Screening crystals that contain iron for a target density of states near the Fermi level

The task is to find, among 12 crystals that contain iron, a crystal whose density of states near the Fermi level is 1.5 states/eV per atom to within 0.1 states/eV per atom. Each candidate is calculated in turn with AM05, using Quantum ESPRESSO. The structures entering these calculations come from an earlier relaxation with PBE.

The following table shows the known mean atomic mass of all candidates.

```
candidate,mean atomic mass (u)
FeCoB2 (I-4m2),34.1
Mn3GaFe3Bi (P-6m2),76.4
Sr2FeNiO6 (P4/mmm),38.6
FeCoB2 (Pmn2_1),34.1
Fe3CoB4 (Imm2),33.7
Fe3Pt (Cu3Au type),90.7
Fe2CoNi2Pt3 (Pmm2),109.2
FeNi (CsCl type),57.3
MnFeNi6 (P4/mmm),57.9
FePt (CsCl type),125.5
FeSb (NiAs type),88.8
CdFe2Hg (Heusler),106.2
```

We can guide the search with a trend seen in earlier results for crystals that contain iron: where the mean atomic mass is higher, the density of states near the Fermi level is mostly higher as well.

1. The first candidate is MnFeNi6, and the calculation gives 0.8 states/eV per atom.
2. That falls short of the target, so we move to Fe2CoNi2Pt3, which has a higher mean atomic mass of 109.2 u. The calculation gives 0.7 states/eV per atom.
3. Contrary to the rule of thumb, Fe2CoNi2Pt3 takes us further from the target. Clearly the mean atomic mass does not decide everything, and the search goes on. Since we are below the target, the next candidate should have a higher mean atomic mass. We choose FePt, whose mean atomic mass is 125.5 u, and get 1.5 states/eV per atom.

With this result the search is over, because this crystal is the one being sought.